**Selecting from films with (010) faces that contain germanium by work function**

This record asks which of 14 films with (010) faces that contain germanium has a work function of 4.473 eV, to within 0.030 eV. The work function is calculated for one candidate at a time with PBEsol in VASP 6.6.1.

Values of mean nearest-neighbour distance from earlier calculations are listed for every candidate below.

```
candidate        crystal structure                     film  mean nearest-neighbour distance (Å)
SiGeSn2(010)                  Fmm2                    7.9 Å                               2.5939
HfTiSiGe(010)               P2_1/m                    5.5 Å                               2.5240
Pd5PtGe3(010)                 Amm2                   11.5 Å                               2.4741
W3Si4Ge2(010)                 Fmm2                    6.9 Å                               2.5417
NiPdGe2(010)                P2_1/m                    7.0 Å                               2.3479
Pd2SiGe(010)                P2_1/m                    3.5 Å                               2.3855
Ti5Al2Ge8(010)                   –  11 Å, Al at the surface                               2.5876
PdPt4Si2Ge(010)                  –  12 Å, Pd at the surface                               2.3763
NiRuSiGe(010)               Pmn2_1                   16.5 Å                               2.3530
Si3GeC2(010)                    Cc                    5.1 Å                               1.9394
WMoSi2Ge2(010)                   –   8 Å, Ge at the surface                               2.5985
TiSiGe(010)                   Fdd2                    6.5 Å                               2.5907
CoNiGe2(010)                Pmn2_1                   10.5 Å                               2.3330
Co4SiGe(010)                P2_1/m                    7.4 Å                               2.3104
```

The choice was guided by earlier results for films with (010) faces that contain germanium: where the mean nearest-neighbour distance is larger, the work function is mostly smaller.

The search begins with Si3GeC2(010), whose work function comes out at 5.104 eV. With the result too high, the next choice is CoNiGe2(010), which has a larger mean nearest-neighbour distance (2.3330 Å). The calculation gives 4.741 eV. Too high. Moving to a larger mean nearest-neighbour distance, the search takes Pd5PtGe3(010), at 2.4741 Å, which returns 4.755 eV. The rule of thumb fails for Pd5PtGe3(010): its result is further from the target than before. Mean nearest-neighbour distance therefore cannot be the only factor, and the search continues. With the result too high, the next choice is WMoSi2Ge2(010), which has a larger mean nearest-neighbour distance (2.5985 Å). The calculation gives 4.428 eV. On a linear estimate the target corresponds to a mean nearest-neighbour distance of about 2.5814 Å. Among those left, Ti5Al2Ge8(010) lies closest with 2.5876 Å. Its result is 4.467 eV. This crystal is therefore the one sought, and the search ends here.